The task is to find the pressure that brings the lattice parameter c of GePb3C2 (Cmc2_1) to 5.86 Å within 0.01 Å. To this end, calculations were performed with PBEsol in VASP. Only the settings 0, 2, 4 and 8 GPa are open to calculation in the present work.

The initial run was made at 8 GPa and produced 5.77 Å. It is established that pressure usually shortens the lattice parameters. Given that the value so far is too low, the next setting to examine is 2 GPa, and its result is 5.92 Å. On a straight-line estimate through the last two results, the target lies at about 4.4 GPa. The next run was therefore made at 4 GPa, the nearest possible setting, and gave 5.86 Å. The search is therefore complete, having required three runs in total.